# Selecting a crystal with a target band gap from crystals that contain gallium

This section seeks, among 9 crystals that contain gallium, a crystal whose band gap equals 1.26 eV to within 0.10 eV, with each candidate calculated in turn using LAK as implemented in VASP.

The table below gives the mean nearest-neighbour distance of the candidates, taken from earlier calculations.

```
candidate             mean nearest-neighbour distance (Å)
AlGaIn4As2P4 (Cm)                                    2.52
Ga2Au (antifluorite)                                 2.69
Li2GaIr (F-43m)                                      2.60
Al5Ga2In3As10 (Pm)                                   2.51
AlGa3Ir4 (Im-3m)                                     2.63
AlGa2BN4 (Pm)                                        1.76
GaRu (CsCl type)                                     2.63
Ga2O3 (R3m)                                          1.96
Al2Ga3InN6 (P31m)                                    1.94
```

For crystals that contain gallium, earlier results indicate that a larger mean nearest-neighbour distance mostly comes with a smaller band gap. This relation is used to direct the search.

Starting with AlGa2BN4, the calculation gives a band gap of 3.67 eV.

Because the value exceeds the target, Al5Ga2In3As10 is tried next, since its mean nearest-neighbour distance of 2.51 Å is larger. It returns 1.22 eV.

This crystal thus meets the target of 1.26 eV, which concludes the search.